The question is which share of Rh replaced by Al gives ScRh3 (Cu3Au type) an entropy at 298 K of 27.88 J/(K·mol of atoms), within 0.30 J/(K·mol of atoms). It is answered by calculations with PET-OMAD-S, carried out in UPET. Calculations are available only at the following settings: 0, 33.3, 83.3 and 100 %.

At 83.3 %, the first run yields 27.06 J/(K·mol of atoms). The value is too low. As a single run gives no direction, a second is made at 33.3 %, giving 27.72 J/(K·mol of atoms). The result agrees with the target of 27.88 J/(K·mol of atoms) within the tolerance, so the search stops here.